At which pressure does the minimum direct gap of Cs2Pb2I3Cl3 (Pmm2) come to 1.80 eV, within 0.01 eV? PBE calculations in GPAW 26.7.0 were used to find out. Only the settings 0, 0.5, 1 and 1.5 GPa were available for runs.

The starting point was 0 GPa. The result was 1.86 eV.
The initial setting was at one end of the range, and the result was too high. All remaining candidates lay on one side of it. The next run used 0.5 GPa and gave 1.80 eV.
The result met the target of 1.80 eV within the tolerance, so no further runs were made.